Searching among crystals that contain tellurium for a prescribed effective hole mass

The question is which of 9 crystals that contain tellurium has an effective hole mass of 0.242 mₑ, to within 0.010 mₑ. The effective hole mass is calculated for one candidate at a time with GPAW at the WC level. Before these calculations, the structures were relaxed using PBEsol.

The minimum direct gap of every candidate is already known from previous calculations. The values are as follows.

```
candidate	structure	minimum direct gap (eV)
MgPbTeSe	P3m1	1.342
MgZn2Te3	P3m1	1.281
Mg5Te4Se	I-4	2.281
Cd5Te4Se	I-4	0.552
Zn6Te3Se2S	Pm	0.918
ZnPbTeSe	P3m1	0.940
BeCd2Te2Se	I-4m2	0.924
LiIn3P2Te2	P-4m2	0.699
Mg2ZnHg2Te5	Cm	0.637
```

Which candidate to try is decided with reference to crystals that contain tellurium, for which earlier work shows that a larger minimum direct gap is mostly accompanied by a larger effective hole mass. Starting with Cd5Te4Se, one obtains an effective hole mass of 0.131 mₑ. Being too low, the result points towards a larger minimum direct gap. The choice falls on ZnPbTeSe (0.940 eV), which gives 0.339 mₑ. A linear estimate places the target at a minimum direct gap of about 0.759 eV, and the remaining candidate nearest to it is LiIn3P2Te2, whose minimum direct gap is 0.699 eV. Its result is 0.236 mₑ. The target of 0.242 mₑ is matched to within the tolerance, and the search among the crystals stops here.